Screening crystals of four elements for a target effective hole mass

This entry follows a search through 10 crystals of four elements for an effective hole mass of 2.57 mₑ, within 0.08 mₑ. Each candidate is calculated in turn with r2SCAN, using GPAW.

Earlier calculations have already provided the minimum direct gap for all candidates. They are:

| candidate | structure | minimum direct gap (eV) |
|---|---|---|
| TiAl2PbO6 | R32 | 1.304 |
| MgCd2Se2S | P3m1 | 1.359 |
| Al3GaSb2As2 | Pm | 0.711 |
| MgZnCd2S4 | Cm | 2.142 |
| SnPb5TeSe5 | P3m1 | 0.514 |
| Al3Ga3Sb4As2 | Cm | 0.786 |
| LaAl2BiO6 | P-3m1 | 2.971 |
| TiGeN2O | Cc | 3.059 |
| BaHfAl2O6 | P4/mmm | 2.931 |
| Ba3AsPO8 | R3m | 5.472 |

The choice is guided by earlier results for crystals of four elements, where the effective hole mass is mostly larger when the minimum direct gap is larger. The first candidate is SnPb5TeSe5, with an effective hole mass of 0.12 mₑ. That is too low, so next comes a crystal with a larger minimum direct gap: Ba3AsPO8, at 5.472 eV. It gives 2.58 mₑ. That matches the target of 2.57 mₑ, so the search ends here.